Calculations with PBE0 in VASP, one candidate at a time, look for a band gap of 2.377 eV within 0.060 eV among 12 crystals that contain arsenic. Geometries come from a relaxation with PBEsol. Mean atomic mass, already known, for each candidate:

```
candidate,mean atomic mass (u)
Al5InAs6 (P3m1),58.3
RuAsP (Pmn2_1),69.0
ZnCdAs4 (F222),79.6
Al4SbAs2P (Pmm2),51.3
Al2Ga2InAs3P2 (Pm),59.5
LuAsO4 (I4_1/amd),52.3
Al3In5Sb6AsP (Pm),93.2
Cs2YAsSe (P-6m2),101.7
Ga3SbAs2 (Imm2),80.1
AlGa4InAs6 (Cm),72.5
In6SbAs2P3 (P3m1),87.8
Cs6Y2ScAs3Se3 (P-62m),98.8
```

Earlier results for crystals that contain arsenic show that a higher mean atomic mass mostly goes with a smaller band gap. This guides the choice of candidates.

The first candidate, Al3In5Sb6AsP, gives 1.377 eV.

Below the target, so a lower mean atomic mass is tried next. Ga3SbAs2, at 80.1 u, gives 1.688 eV.

Since the result falls short, the next pick has a lower mean atomic mass: AlGa4InAs6 at 72.5 u, yielding 2.038 eV.

Linear estimate for mean atomic mass: about 65.1 u. Next RuAsP, the nearest remaining at 69.0 u: 1.665 eV.

Against the rule of thumb, the result for RuAsP moved away from the target. Mean atomic mass alone does not decide it. Search continues. Since the target is undershot, the next candidate is Al2Ga2InAs3P2, whose mean atomic mass is lower at 59.5 u, and it returns 2.401 eV.

This crystal is the one looked for, and the search ends here.